Searching crystals of space group P3m1 that contain sulfur for a target elastic constant C11

Looking among 9 crystals of space group P3m1 that contain sulfur for an elastic constant C11 of 64.0 GPa within 0.8 GPa. Elastic constant C11 is calculated for one candidate at a time, with PET-OMAD-S in UPET.

Formation energy for each candidate, from earlier calculations:

| candidate | formation energy (eV/atom) |
|---|---|
| Cd8Te3Se4S | -0.4809 |
| Mg2Zn3Hg3S8 | -0.7090 |
| Mg3CdTeS3 | -1.0411 |
| CdHg5Te3S3 | -0.1630 |
| MgCd2TeS2 | -0.7309 |
| Hg2SeS | -0.1879 |
| Mg3Zn3TeS5 | -1.0107 |
| Zn2Hg2TeS3 | -0.3697 |
| Hg3SeS2 | -0.1865 |

Among crystals of space group P3m1 that contain sulfur, a higher formation energy has mostly gone with a lower elastic constant C11 in earlier results. The choice follows this.

First candidate: Hg3SeS2, elastic constant C11 78.5 GPa.

The result is too high, so CdHg5Te3S3 follows, its formation energy higher at -0.1630 eV/atom. Result 63.8 GPa.

That meets the target. The search ends with this crystal after two runs.